This search examines 8 crystals of space group P-6 that contain sulfur for a density of 3.374 g/cm³, with a tolerance of 0.020 g/cm³. Each candidate is calculated individually with PBE, using VASP. The mean atomic mass of each candidate is already known and is listed below.

\begin{tabular}{lr}
\hline
candidate & mean atomic mass (u) \\
\hline
Ba2MgS3 & 65.9 \\
Ba2ZnS3 & 72.7 \\
CuPb2S3 & 95.7 \\
Ba2MnS3 & 71.0 \\
Sc3CuTeSeS3 & 55.7 \\
Ca2CuS3 & 40.0 \\
CaMgCuS3 & 37.4 \\
Sr2CuS3 & 55.8 \\
\hline
\end{tabular}

The choice of candidates is guided by earlier results for crystals of space group P-6 that contain sulfur, in which a higher mean atomic mass mostly accompanies a higher density.

1. The first calculation, for Sc3CuTeSeS3, gives 2.946 g/cm³.
2. This is too low, so a crystal with a higher mean atomic mass is taken next. The choice is Ba2MnS3, with a mean atomic mass of 71.0 u, and it gives 3.207 g/cm³.
3. As the result falls short of the target, the next candidate should have a higher mean atomic mass. Ba2ZnS3, at 72.7 u, is chosen and yields 3.319 g/cm³.
4. Since the result is too low, the search moves to a higher mean atomic mass. The candidate CuPb2S3, whose mean atomic mass is 95.7 u, gives 5.368 g/cm³.

No untried candidate has a mean atomic mass between 72.7 u and 95.7 u, which is the range indicated by the results so far and by the rule guiding the search. The search is therefore closed after four runs. The closest result was 3.319 g/cm³, for Ba2ZnS3.